Pressure as a handle on the lattice parameter c of MgTiO3 (R-3)

The goal is to find the pressure at which the lattice parameter c for MgTiO3 (R-3) comes to 13.75 Å, within 0.01 Å. I ran PBEsol calculations in VASP 6.6.1 at several settings. For reference, the setup only allows runs at 0, 3, 6 and 9 GPa.

The first setting tried is 6 GPa, which gives 13.65 Å. The current value is too low, and pressure usually shortens the lattice parameters. That makes 0 GPa the sensible next step. It gave 13.85 Å. From the last two runs, a linear estimate gives about 3.0 GPa. The next run is at 3 GPa, the closest setting available, and it gives 13.75 Å. This one is inside the tolerance, which ends the search.